A crystal with a Drude plasma energy of 3.71 eV, to within 0.10 eV, is to be found among 8 crystals of space group Imm2. Each candidate is calculated in turn with PBE in VASP 6.6.1. The volume per atom of each candidate, known from earlier calculations, is listed in the following table.

```json
[
  {"candidate": "Co3Ir", "volume per atom (Å³)": 12.0},
  {"candidate": "RuOs3", "volume per atom (Å³)": 14.1},
  {"candidate": "CoIr3", "volume per atom (Å³)": 13.9},
  {"candidate": "Hf2TiCN2", "volume per atom (Å³)": 11.3},
  {"candidate": "ZrTi3", "volume per atom (Å³)": 18.9},
  {"candidate": "HfTi3", "volume per atom (Å³)": 18.7},
  {"candidate": "Al2NiCu", "volume per atom (Å³)": 13.1},
  {"candidate": "TiTaWC3", "volume per atom (Å³)": 10.6}
]
```

A trend known from earlier results for crystals of space group Imm2 was used: a larger volume per atom mostly goes with a lower Drude plasma energy.

The calculation for the first candidate, RuOs3, yields 7.95 eV.

Since the value is too high, a candidate with a larger volume per atom is chosen. ZrTi3 (18.9 Å³) gives 3.50 eV.

A straight line through the last two results puts the target at a volume per atom of about 18.7 Å³. Of the remaining candidates, HfTi3 comes closest with 18.7 Å³, and it gives 3.67 eV.

The target of 3.71 eV is matched within the tolerance by this crystal, and the search was closed after three runs.